Target: a density of 6.983 g/cm³ for MgHfZnSnO6 (R3), with a tolerance of 0.006 g/cm³. We vary the strain along [0001] under uniaxial stress and calculate each case with PET-MAD-S 1.6 in UPET 0.3.1. The available runs are at -1.2, 0, +1.2 and +2.4 % only.

We start at 0 % and get 7.073 g/cm³.

The current value is too high, and stretching a crystal usually lowers its density. So the next run uses +1.2 %. The result is 7.030 g/cm³.

A straight line through the last two runs reaches the target at about +2.5 %. The nearest available setting is +2.4 %, and it gives 6.986 g/cm³.

+2.4 % gives 6.986 g/cm³, which is within range of 6.983 g/cm³. We are done after three runs.